We look for the pressure at which the lattice parameter a of NbCu6Mo (P-6m2) equals 5.334 Å, allowing a tolerance of 0.004 Å. The answer comes from calculations with PET-MAD-S 1.6 in UPET 0.3.1. For this question, results exist at 0, 2, 4 and 8 GPa only.

A first calculation at 0 GPa yields 5.357 Å.

Because pressure usually shortens the lattice parameters, a result that is too high tells us which side to search on. The next run uses 2 GPa and gives 5.335 Å.

The value is within the tolerance, which completes the search after two runs.